We want the share of Se replaced by Te at which GaAg2BSe4 (I-4) has a lattice parameter c of 10.3350 Å. A tolerance of 0.0500 Å is allowed. The runs use PBEsol in GPAW. The available settings are 0, 25, 50, 75 and 100 %. No other values can be run.

Starting at 50 % gives 10.7454 Å. The result lies above the target. To see which way to move, we run at 100 %. The value there is 11.3902 Å. The last two runs define a straight line. It meets the target at roughly 18 %. At 25 %, the nearest setting, we get 10.4305 Å. Not far enough yet. The next run goes on to 0 %. It gives 10.3057 Å. That is close enough to 10.3350 Å. We stop here.